At which biaxial strain in its plane does the film height of Ta2PdS6 (single layer) come to 3.588 Å, within 0.006 Å? This is answered with calculations using LDA in VASP. The choice is limited to 0, +0.8, +1.6 and +3.2 %, because runs were possible only at these settings.

Starting at 0 % gives a value of 3.648 Å.

With the first run at the limit of the range and its value too high, only the settings on the far side were left to try. +1.6 % came next and gave 3.584 Å. This meets the target within the tolerance, which ended the search.